The question here is at which biaxial strain in the (111) plane the volume per atom of HfOs (CsCl type) reaches 17.733 Å³, within 0.040 Å³. We answer it with PW91 calculations in GPAW 26.7.0. The available settings are limited to -2, -1, 0, +1 and +2 %.

The first calculation is done at 0 %. It comes out at 17.304 Å³. Our current value is too low, and stretching a crystal usually gives it more volume. The search therefore moves to +2 %, which gives 17.724 Å³. This lies within the tolerance around the target of 17.733 Å³, and the search stops after two runs.